The aim is to find the pressure at which TaSiC2 (P3m1) has a lattice parameter c of 16.2274 Å, to within 0.0050 Å. Calculations use PET-MAD-S 1.6 in UPET 0.3.1. Only the settings 0, 1.5, 3 and 6 GPa can be computed, and the search is restricted to them.

At 6 GPa, the first result is 16.1459 Å. The current result is too low, and pressure usually shortens the lattice parameters. The search accordingly continues with 1.5 GPa and obtains 16.2253 Å. That meets the target of 16.2274 Å within the tolerance. The search ends after two runs.